Using LDA in GPAW 26.7.0, we calculate the electron affinity of 15 sheets that contain sulfur one at a time until one lies within 0.04 eV of 5.63 eV. All structures had been relaxed beforehand with r2SCAN+D3(BJ). The table below lists the band gap of each candidate from earlier calculations.

\begin{tabular}{lrr}
\hline
candidate & form & band gap (eV) \\
\hline
Hf2TiSe3S3 & single layer & 0.159 \\
Pt2SnSe4S2 & single layer & 1.613 \\
Zr2Hf3S10 & 2 layers & 0.936 \\
Sn3Se4S2 & 2 layers & 0.701 \\
Zr2Se3S & 2 layers & 0.337 \\
ZrHfS4 & single layer & 1.002 \\
Hg4TeSO8 & single layer & 2.204 \\
ZrHf2Se4S2 & single layer & 0.658 \\
HfS2 & 3 layers & 1.047 \\
Hf2Se3S & 2 layers & 0.470 \\
SrBiS2F & single layer & 0.739 \\
ZrS3 & 2 layers & 0.971 \\
PtSeS & 4 layers & 0.276 \\
HfTiS4 & 2 layers & 0.380 \\
W2SeS3 & single layer & 1.754 \\
\hline
\end{tabular}

Earlier results for sheets that contain sulfur show that those with a larger band gap mostly have a smaller electron affinity. This guides the choice of the next candidate.

1. First we calculate Sn3Se4S2: the electron affinity is 5.56 eV.
2. We need a higher value and therefore a smaller band gap. The next candidate, ZrHf2Se4S2 (0.658 eV), yields 5.31 eV.
3. The result for ZrHf2Se4S2 moved away from the target, against the rule of thumb. The band gap is therefore not all that counts, and the search goes on. Since the value is below the target, the next choice is Zr2Se3S, whose band gap is smaller at 0.337 eV. The result is 5.55 eV.
4. A straight line through the last two results puts the target at a band gap of about 0.230 eV. Of those left, PtSeS comes nearest (0.276 eV), and it gives 5.46 eV.
5. The rule of thumb fails for PtSeS, whose result moved away from the target. Since the band gap is not the only factor, we keep searching. Since the value is below the target, the next choice is Hf2TiSe3S3, whose band gap is smaller at 0.159 eV. The result is 5.66 eV.

With this result the target of 5.63 eV is met, and the search among the crystals is complete.